To find the strain along a shortest lattice vector under uniaxial stress giving Al2GaIn3Se6 (single layer) a band gap of 1.420 eV (tolerance 0.010 eV), a series of LDA calculations was run in CP2K. The crystal structures had been relaxed with PBE before these calculations. Runs are limited to 0, +0.75, +1.5 and +2.25 %.

The first run, at +1.5 %, gives 1.394 eV. The value lies below the target. To fix the direction, a further run at +2.25 % is made. It gives 1.339 eV.

Reversing the direction, a run at +0.75 % gives 1.449 eV. Of the available settings, +0.75 % and +1.5 % are neighbours whose results lie on either side of the target of 1.420 eV, both outside the tolerance. +1.5 % gives the closest value, 1.394 eV. The target would be reached at about +1.15 % on a straight line between the two results.